The question is which of 10 crystals that contain vanadium reaches a formation energy of -0.7641 eV/atom, with a tolerance of 0.0600 eV/atom. Candidates are calculated individually with PBE in the unnamed code.

The candidates and their known mean atomic mass are as follows.

```json
[
  {"candidate": "Zr3VRu3Si2", "structure": "P-62m", "mean atomic mass (u)": 76.00},
  {"candidate": "K4VSbO6", "structure": "P3", "mean atomic mass (u)": 35.42},
  {"candidate": "HfTiV2Si8", "structure": "Cm", "mean atomic mass (u)": 46.08},
  {"candidate": "VMnZn", "structure": "Ama2", "mean atomic mass (u)": 57.09},
  {"candidate": "VMoN2", "structure": "Pmm2", "mean atomic mass (u)": 43.73},
  {"candidate": "V2Cd2O7", "structure": "C2/m", "mean atomic mass (u)": 39.88},
  {"candidate": "V2MoN3", "structure": "Immm", "mean atomic mass (u)": 39.98},
  {"candidate": "Ti3VSi8", "structure": "Cm", "mean atomic mass (u)": 34.94},
  {"candidate": "V2MnFe", "structure": "P4/mmm", "mean atomic mass (u)": 53.17},
  {"candidate": "VAgO3", "structure": "Fd-3m", "mean atomic mass (u)": 41.36}
]
```

To steer the search, the trend from earlier results for crystals that contain vanadium is used. Where the mean atomic mass is higher, the formation energy is mostly higher as well. Starting with VAgO3, the result is -1.4936 eV/atom. The value falls short of the target, so the search moves to a higher mean atomic mass. V2MnFe, at 53.17 u, gives -0.2245 eV/atom. Joining the two most recent results by a straight line indicates a mean atomic mass of about 48.15 u. Among those left, HfTiV2Si8 (46.08 u) lies nearest and gives -0.3974 eV/atom. The result is too high, so the next candidate has a lower mean atomic mass: VMoN2, at 43.73 u. It gives -0.7521 eV/atom. The value falls inside the tolerance. This is the crystal the search was for.